Crystals that contain nickel screened by volume per atom

Our candidates are 12 crystals that contain nickel. The goal is a volume per atom of 12.61 Å³, within 0.10 Å³. Each calculation uses r2SCAN in the unnamed plane-wave code and covers one crystal.

Here is the mean atomic mass of each candidate. These values are already known.

| candidate | mean atomic mass (u) |
|---|---|
| CoNi2IrSi8 (R-3m) | 49.43 |
| Ni3N (P6_322) | 47.52 |
| NiCu2Sn (Amm2) | 76.12 |
| NiPtSiGe (P2_1/m) | 88.62 |
| InNiPdSb (Pmn2_1) | 100.42 |
| Al3Ni2Cu3 (P4mm) | 48.62 |
| GaCd4Ni5 (P4/m) | 81.28 |
| LuNiBC (P4/nmm) | 64.12 |
| MgCd2NiO4 (P3m1) | 46.48 |
| MnGaNi2 (Heusler) | 60.51 |
| V3Co2NiSi3 (P3m1) | 45.96 |
| Al3NiPtRu (P4mm) | 72.63 |

We can lean on earlier results for crystals that contain nickel. In those, crystals with a higher mean atomic mass mostly had a larger volume per atom. The choice follows this trend.

We begin with NiCu2Sn and get 13.44 Å³. We are above the target. So we look for a lower mean atomic mass. Al3NiPtRu, at 72.63 u, gives 13.13 Å³. A straight line through the last two results puts the target at a mean atomic mass of about 66.78 u. Of the crystals left, LuNiBC comes nearest, at 64.12 u. It gives 11.35 Å³. So far the results point to a window. The wanted crystal should have its mean atomic mass between 64.12 u and 72.63 u. That follows from the data and from the rule we searched by. But no untried candidate sits in that window, so the search closes empty. Closest so far: Al3NiPtRu, with 13.13 Å³.